## The biaxial strain in the (0001) plane required for a given volume per atom of C (P6_3/mmc)

The question considered here is at which biaxial strain in the (0001) plane the volume per atom of C (P6_3/mmc) reaches 8.70 Å³, to within 0.02 Å³. It is answered by calculations with rev-vdW-DF2 in VASP. The available settings are restricted to -1, -0.5, 0, +0.5 and +1 %, and no intermediate values can be computed.

A first calculation at +1 % yields 8.90 Å³.

The value obtained so far is too high. Since stretching a crystal usually gives it more volume, the next run is made at +0.5 %, which gives 8.80 Å³.

According to a straight line through the last two points, the target lies at about 0.00 %. Of the available settings, 0 % is nearest. It yields 8.71 Å³.

The result is thus close enough to the target, and the search is complete after three runs.